Our candidates are 12 films with (110) faces. The goal is a work function of 3.28 eV, within 0.10 eV. Each calculation uses r2SCAN+D3(BJ) in the unnamed plane-wave code and covers one crystal. We already know the mean nearest-neighbour distance of each candidate from earlier calculations:

| candidate | crystal structure | film | mean nearest-neighbour distance (Å) |
|---|---|---|---|
| IrO2(110) | I4_1/amd | 8.2 Å | 1.9210 |
| LiAg(110) | CsCl type | 4.4 Å | 2.7603 |
| HfCd(110) | P4/nmm | 4.3 Å | 2.9861 |
| AgSe(110) | zinc blende | 19.0 Å | 2.5186 |
| TiSi2(110) | Fddd | 8.2 Å | 2.4870 |
| AuO(110) | P2_1/c | 7.8 Å | 2.0091 |
| LaSe(110) | rock salt | 12.8 Å | 2.9869 |
| Ti4Al5Ag(110) | P4/mmm | 8.0 Å | 2.7537 |
| TaNbC2(110) | P4/mmm | 4.5 Å | 2.1367 |
| TiAlCu2(110) | Heusler | 4.2 Å | 2.5259 |
| Hf2InPt2Sb(110) | I-42d | 6.7 Å | 2.6918 |
| Zr4AgAu(110) | P4/mmm | 4.6 Å | 2.8375 |

Earlier results for films with (110) faces link the two properties the opposite way: a larger mean nearest-neighbour distance mostly comes with a smaller work function. This holds for films with (110) faces, and we use it to guide the choice.

We start with IrO2(110). The result is 6.30 eV. This is too high, so we go to a crystal with a larger mean nearest-neighbour distance. That is LiAg(110), with 2.7603 Å. Its result is 3.29 eV. So the search ends here, after two runs. This is the crystal we wanted.